Problem: find the biaxial strain in the (110) plane for which the static permittivity of TaIrGe (half-Heusler) equals 25.34 within a tolerance of 0.07. Calculations use PBEsol in the unnamed code. Consider only -2, -1, 0, +1 and +2 %, since runs at any other setting are not possible here.

The first run, at +2 %, gives 26.75. The first value is too high, and it was obtained at an end of the range. Only one direction is left. Setting +1 % gives 26.21.

A straight line through the last two runs reaches the target at about -0.6 %. The nearest available setting is -1 %, which gives 25.50. Right direction, too small a step. At -2 % the calculation gives 25.33. This lies within the tolerance, and the search ends.

The runs described above are listed below in the order in which they were made.

\begin{tabular}{lr}
\hline
strain (\%) & static relative permittivity \\
\hline
2 & 26.75 \\
1 & 26.21 \\
-1 & 25.50 \\
-2 & 25.33 \\
\hline
\end{tabular}